**Searching crystals that contain palladium for a target density of states near the Fermi level**

Which of 15 crystals that contain palladium has a density of states near the Fermi level of 0.490 states/eV per atom, within 0.050 states/eV per atom? We calculate the density of states near the Fermi level for one candidate at a time, with PBEsol in Quantum ESPRESSO.

Earlier work gives us the volume per atom for all candidates. The table collects them.

```
candidate      structure  volume per atom (Å³)
CoNiPd2             P2/m                12.776
ScAlPd2          Heusler                15.637
Fe3Pd         Cu3Au type                12.385
Al2Pd       antifluorite                16.995
NiPd               P-3m1                12.768
Co3Ni2Pd            P3m1                11.256
PdCu3N             Pm-3m                11.139
PdIrGe            P4/nmm                15.365
GaCo6PdN2         P4/mmm                10.231
PdGe2             I4/mcm                16.467
NiPd              P4/mmm                12.636
ZnCo3PdPt3          P4mm                13.114
Li2AlPd            F-43m                13.739
PdPtGe2           P2_1/m                15.980
Fe2PdPt             C2/m                13.391
```

For crystals that contain palladium, earlier results link the two properties: when the volume per atom is larger, the density of states near the Fermi level is mostly lower. We choose candidates with this in mind. We start with PdPtGe2. The result is 0.261 states/eV per atom. Too low. PdIrGe has a smaller volume per atom, 15.365 Å³. Its result is 0.677 states/eV per atom. Fit a straight line to the last two results. The target sits at a volume per atom of about 15.641 Å³. ScAlPd2, with 15.637 Å³, is the best match left and yields 0.474 states/eV per atom. That matches the target of 0.490 states/eV per atom, and we stop here after three runs.